Biaxial strain in the (001) plane that gives Sn (diamond) the wanted in-plane stress

Calculations with PET-OMAD-S in UPET are used to find a suitable biaxial strain in the (001) plane for Sn (diamond). The target is an in-plane stress of 0.57 GPa. The tolerance is 0.06 GPa. Calculations are restricted to the settings -1, -0.5, +0.5 and +1 %.

Run one uses -1 %. It yields -0.59 GPa. The value so far is too low. Since more stretching needs more tensile stress, the next setting is taken from the side this points to. That setting is +0.5 %. It gives 0.28 GPa. A linear estimate from the last two runs puts the target near +1.00 %. The closest setting that can be used is +1 %. It gives 0.54 GPa. This value lies within the tolerance. The search is complete after three runs.